The question is at which pressure the minimum direct gap of CF4 (C2/c) reaches 11.86 eV, within 0.07 eV. We answer it with MN12-SX calculations in VASP 6.6.1. Structure relaxation was done first, with HSE06+D3, and the values here build on those structures. The settings we can actually compute are 0, 2, 4, 6 and 8 GPa, and no others.

The first run, at 6 GPa, gives 13.05 eV. Too high, and with a single point the direction is unclear. A second run at 8 GPa gives 13.28 eV. The last step moved away from the target. At 4 GPa, on the opposite side, we get 12.78 eV. We moved toward the target but not far enough. The next run, at 2 GPa, gives 12.42 eV. A straight line through the last two runs reaches the target at about -1.1 GPa. The nearest available setting is 0 GPa, and it gives 11.86 eV. This is close enough to 11.86 eV, within the tolerance. The search ends after five runs.